**Finding the pressure that gives V2O5 (I4/mmm) a chosen lattice parameter c**

Calculations with PBEsol in VASP 6.6.1 are used to find the pressure at which the lattice parameter c of V2O5 (I4/mmm) comes to 8.59 Å, within 0.04 Å. For this question the available settings are 0, 4, 8, 12 and 16 GPa. No other values can be computed.

The first run, at 16 GPa, gives 7.95 Å. It is known that pressure usually shortens the lattice parameters. As the value obtained so far is too low, the search moves to 12 GPa, and the result there is 8.19 Å.

A straight line through the last two runs reaches the target at about 5.3 GPa. The nearest available setting is 4 GPa, which gives 8.58 Å. The target, 8.59 Å, is reached within the tolerance, so the search ends.